This entry records a search among 11 crystals that contain scandium for one with a band gap of 4.716 eV, within 0.200 eV. Candidates are calculated one after another with revPBE, using FLEUR MaX-R8.1. The geometries come from an earlier relaxation with PBE.

For each candidate, the mean atomic mass is known in advance:

| candidate | structure | mean atomic mass (u) |
|---|---|---|
| YScAlInN4 | P2/m | 41.46 |
| ScGaO3 | R32 | 32.54 |
| Sc2AlGaO6 | R3 | 28.26 |
| ScTaB4 | Pmmm | 44.86 |
| ScCu | CsCl type | 54.25 |
| ScCdAg2 | Heusler | 93.28 |
| ScIr2 | cubic Laves | 143.13 |
| Sc2GaN3 | Immm | 33.61 |
| Sc2InN3 | Immm | 41.13 |
| Sc2GeTe3Se | Imm2 | 89.19 |
| Sc5InN6 | C2/m | 35.30 |

In earlier results for crystals that contain scandium, those with a higher mean atomic mass have mostly had a smaller band gap. This trend, which holds for crystals that contain scandium, is used to guide the choice. The search starts with ScIr2, which gives 0.000 eV. Since this lies below the target, the next candidate is Sc5InN6, with a lower mean atomic mass of 35.30 u. It gives 0.697 eV. As the result is too low, the search moves to a lower mean atomic mass, choosing Sc2AlGaO6 (28.26 u). This gives 4.604 eV. The search is complete after three runs, as this is the crystal sought.